### Screening crystals of space group P-6m2 by minimum direct gap

Calculations with HSE06 in the unnamed plane-wave code search 12 crystals of space group P-6m2 for a minimum direct gap of 1.05 eV, within 0.20 eV, one candidate at a time. All calculations start from structures that PBEsol had already relaxed.

We already know the mean atomic mass of every candidate and list it below.

\begin{tabular}{lr}
\hline
candidate & mean atomic mass (u) \\
\hline
Sc2AgAuO4 & 57.3 \\
Sc2Cl3F3 & 31.7 \\
HfGaP2F & 65.8 \\
Ba2Ag2AsP & 99.4 \\
Y5GaN6 & 49.9 \\
Y2Cl3F3 & 42.6 \\
Y2AgAuO4 & 68.3 \\
HfGaN2F & 59.0 \\
Ba2Ag2SbP & 107.2 \\
La2BeAs2Te & 94.0 \\
Lu2Cl3F3 & 64.2 \\
Ca2TeSe & 71.7 \\
\hline
\end{tabular}

Among crystals of space group P-6m2, a higher mean atomic mass mostly goes with a smaller minimum direct gap, as earlier results show. The search uses this to pick candidates.

We begin with Lu2Cl3F3 and obtain 5.99 eV.

Too high, so we pick a crystal with a higher mean atomic mass. The choice is Ba2Ag2SbP, at 107.2 u, which gives 0.59 eV.

From the last two results, a linear estimate places the target at a mean atomic mass of about 103.5 u. We choose Ba2Ag2AsP, whose mean atomic mass of 99.4 u is nearest, and obtain 1.00 eV.

With 1.00 eV, Ba2Ag2AsP meets the target after three runs.